The question was which of 11 crystals that contain lead had a shear modulus of 79 GPa, within 3 GPa. We calculated the shear modulus one candidate at a time, with PET-MAD-S 1.6 in UPET. Earlier calculations gave the mean nearest-neighbour distance of each candidate. The table lists them.

\begin{tabular}{lrr}
\hline
candidate & structure & mean nearest-neighbour distance (Å) \\
\hline
OsPb & P2\_13 & 2.76 \\
PdPb4 & Ccce & 2.91 \\
Rb2SnPbI6 & P4/mmm & 3.37 \\
Si5Ge3PbC3 & Cm & 2.06 \\
Pt2SiPb & Pmc2\_1 & 2.49 \\
Ge5Pb3 & Cm & 2.57 \\
Si4GeSnPbC5 & Pm & 1.97 \\
Si7Pb3 & R3m & 2.48 \\
RbPbI3 & Cmcm & 3.32 \\
Ge2PbSe3 & P-3m1 & 2.88 \\
CaAl4PbSe8 & P422 & 2.51 \\
\hline
\end{tabular}

Earlier results for crystals that contain lead showed a pattern. Those with a larger mean nearest-neighbour distance mostly had a lower shear modulus. This guided the choice.

1. A first calculation on RbPbI3 gave a shear modulus of 7 GPa.
2. Below the target. A crystal with a smaller mean nearest-neighbour distance was needed. We took Si4GeSnPbC5 (1.97 Å), which gave 94 GPa.
3. A linear estimate placed the target at a mean nearest-neighbour distance of about 2.20 Å. Among the remaining crystals, Si5Ge3PbC3 was closest at 2.06 Å. It came out at 61 GPa.

The search ended without a match. The results so far and the search rule put the wanted mean nearest-neighbour distance between 1.97 Å and 2.06 Å. No untried candidate lay in that range. The closest result was that of Si4GeSnPbC5, at 94 GPa.